For ZrHfO4 (single layer), the strain along the line at right angles to a shortest lattice vector under uniaxial stress is varied until the calculated minimum direct gap equals 4.65 eV within 0.01 eV. All runs use PW91 in PySCF 2.15.1. The calculations were performed on structures that had been relaxed beforehand with PBEsol. Only the following settings can be evaluated: -1, 0, +1 and +2 %.

At 0 %, the initial run gives 4.72 eV.

Since the result exceeds the target and the direction is not yet known, a further run is made at -1 %, giving 4.73 eV.

The previous change moved away from the target. A run on the other side, at +1 %, gives 4.65 eV.

The result is close enough to the target, and the search stops after three runs.